# Search among crystals that contain sulfur for a target Debye temperature

We search 12 crystals that contain sulfur for a Debye temperature of 137.75 K within 10.00 K. The Debye temperature of each candidate is calculated separately with PBEsol in GPAW. The mean atomic mass is available for all candidates and appears in the following table.

| candidate | mean atomic mass (u) |
|---|---|
| Zn3Al3AsP2S3 (Cm) | 42.5 |
| LiIrS2 (P-3m1) | 65.8 |
| CdS (rock salt) | 72.2 |
| Li4SeS (R-3m) | 23.1 |
| Mg2HgSe2S (I-4m2) | 73.2 |
| Mg3TeSeS (Imm2) | 51.9 |
| Hg2SeS (P-4m2) | 128.1 |
| Hg4TeSe2S (P-42m) | 140.0 |
| ZnS (P6_3mc) | 48.7 |
| Li2CdSiS4 (I-42m) | 35.3 |
| Sn3Se2S (Immm) | 91.0 |
| Ga2In2SeS3 (Pm) | 68.0 |

We rely on a trend found in earlier results for crystals that contain sulfur. A higher mean atomic mass there mostly comes with a lower Debye temperature. This trend informs which candidate to try.

The first candidate is Mg3TeSeS, with a Debye temperature of 233.59 K. The result is above the target. A higher mean atomic mass is chosen next: Sn3Se2S, with 91.0 u, which gives 261.05 K. Against expectation, the result for Sn3Se2S is further from the target. The mean atomic mass gives only a rough guide. Since the value is too high, Hg4TeSe2S is taken next for its higher mean atomic mass of 140.0 u. The result is 141.38 K. This value is within the tolerance. The search ends with this crystal, after three runs.